**The defect formation energy of molybdenum vacancies: locating a chosen value**

Among 14 molybdenum vacancies, the aim is to find one with a defect formation energy of 5.4 eV, within 0.1 eV, by calculating the defect formation energy with rev-vdW-DF2 in VASP for one candidate after another.

Earlier calculations provide the outward shift of the neighbours for every candidate, as collected in the following table.

| candidate | crystal structure | defect | mean outward shift of neighbours (Å) |
|---|---|---|---|
| WMoTe4 | Pmma | Mo vacancy, cell of 23 atoms | -0.1 |
| Mo2TeS3 | P3m1 | Mo vacancy (next to 3 S and 3 Te), cell of 23 atoms | -0.1 |
| WMo3Te8 | Pmm2 | Mo vacancy (site 1 of 3), cell of 23 atoms | -0.1 |
| MoS2 | R3m | Mo vacancy, −1% biaxial strain in the (0001) plane, cell of 35 atoms | 0.0 |
| MoTeS | P3m1 | Mo vacancy (site 2 of 4), cell of 35 atoms | 0.0 |
| WMoTe2S2 | P3m1 | Mo vacancy, cell of 23 atoms | 0.0 |
| Mo4Te3Se2S3 | Cm | Mo vacancy (next to 2 S, 2 Se and 2 Te), cell of 23 atoms | 0.0 |
| Mo4Te6SeS | P3m1 | Mo vacancy (site 2 of 4), cell of 35 atoms | -0.1 |
| WMoTe3S | P3m1 | Mo vacancy, cell of 23 atoms | -0.1 |
| Mo2Te3S | P3m1 | Mo vacancy (next to 6 Te), cell of 23 atoms | -0.1 |
| WMoTe2Se2 | P3m1 | Mo vacancy (next to 6 Se), cell of 35 atoms | 0.0 |
| WMoSe4 | P-6m2 | Mo vacancy, cell of 23 atoms | -0.1 |
| WMo3Te4S4 | Pm | Mo vacancy (site 3 of 3), cell of 23 atoms | -0.1 |
| MoSnS4 | P-6m2 | Mo vacancy, +2.4% biaxial strain in the (0001) plane, cell of 23 atoms | 0.2 |

Earlier results for molybdenum vacancies show that those with a larger outward shift of the neighbours mostly have a higher defect formation energy, which guides the choice among these candidates.

The search starts with the Mo vacancy in WMoTe2Se2, which gives 5.0 eV. With the result below the target, the Mo vacancy in MoSnS4 is chosen for its larger outward shift of the neighbours of 0.2 Å. It gives 5.4 eV. Since this is within the tolerance of the target value, this crystal is the one that was looked for, found after two runs.